# Which of the crystals of three elements has the mean nearest-neighbour distance we want

Here the search runs over 13 crystals of three elements: the aim is a mean nearest-neighbour distance of 1.9561 Å, within 0.0400 Å, and each candidate is calculated on its own with PET-MAD-S 1.6+D3(BJ) in UPET.

For every candidate, the mean atomic mass is known in advance:

```
candidate  structure  mean atomic mass (u)
Mo2Se3S       Pmn2_1                  76.8
ZrSi3O8         P2/m                  25.3
LiAgF4        P2_1/c                  31.8
In2AsP          P3m1                  83.9
SiGeO4        I4_1md                  27.5
HfTiS4         P-3m1                  59.1
Sn2Se3S         P3m1                  84.4
TiSn2S6         C2/m                  53.1
SiSnC2           R3m                  42.7
Ga4PN3         P-43m                  44.0
Si3Sn3N8          C2                  39.5
MgSiAs2        I-42d                  50.6
Na6BiSb        P-6m2                  58.6
```

For crystals of three elements, past results indicate that the mean atomic mass and the mean nearest-neighbour distance tend to rise together. A higher mean atomic mass therefore points to a larger mean nearest-neighbour distance, which informs the next choice.

We start with Na6BiSb, which gives 3.0898 Å.

The last result is too high. Going to a lower mean atomic mass means SiGeO4, with 27.5 u, and its result is 1.7793 Å.

From the last two results, the linear estimate is a mean atomic mass of about 31.7 u. LiAgF4 comes nearest among those not yet tried, with 31.8 u, and gives 1.9019 Å.

A straight line through the last two results puts the target at a mean atomic mass of about 33.7 u. The nearest of the remaining candidates is Si3Sn3N8, at 39.5 u, and it gives 1.7927 Å.

The result for Si3Sn3N8 is further from the target than before, against the rule of thumb, which means the mean atomic mass does not tell the whole story. The search goes on regardless. Since the value is below the target, a crystal with a higher mean atomic mass comes next. Ga4PN3, whose mean atomic mass is 44.0 u, yields 2.0271 Å.

Joining the last two results with a straight line gives a mean atomic mass of about 42.6 u for the target, and among the remaining crystals SiSnC2 (42.7 u) lies nearest. Its result is 1.9472 Å.

That settles it: this is the crystal that meets the target of 1.9561 Å.